Screening of crystals with the Heusler structure by maximum zone-centre phonon frequency without LO shift

To identify which of 13 crystals with the Heusler structure had a maximum zone-centre phonon frequency without LO shift of 334.60 cm⁻¹ within 7.00 cm⁻¹, the candidates were calculated individually with r2SCAN in VASP 6.6.1.

The following table records the volume per atom of the candidates, taken from calculations made earlier.

<table>
<tr><th>candidate</th><th>volume per atom (Å³)</th></tr>
<tr><td>MnInNi2</td><td>13.73</td></tr>
<tr><td>Ca2AuAs</td><td>23.62</td></tr>
<tr><td>Mg2CdAg</td><td>19.20</td></tr>
<tr><td>ScGaPt2</td><td>16.15</td></tr>
<tr><td>Co2CuSn</td><td>12.69</td></tr>
<tr><td>Ba2AgSb</td><td>36.06</td></tr>
<tr><td>FeCo2Si</td><td>10.98</td></tr>
<tr><td>LuInCu2</td><td>17.18</td></tr>
<tr><td>MgIr2Ge</td><td>14.11</td></tr>
<tr><td>TiCo2Ge</td><td>12.23</td></tr>
<tr><td>FeNi2Si</td><td>11.04</td></tr>
<tr><td>AlGaRu2</td><td>13.38</td></tr>
<tr><td>Ru2SiAs</td><td>13.42</td></tr>
</table>

For crystals with the Heusler structure, previous results indicated that the volume per atom and the maximum zone-centre phonon frequency without LO shift mostly moved in opposite directions, those with a larger volume per atom having a lower maximum zone-centre phonon frequency without LO shift. This informed the selection. The first calculation, for ScGaPt2, yielded 245.50 cm⁻¹. As the value fell short of the target, the next candidate was FeCo2Si, whose volume per atom was smaller at 10.98 Å³. The result was 332.73 cm⁻¹. With this result the search was complete, as the crystal met the target.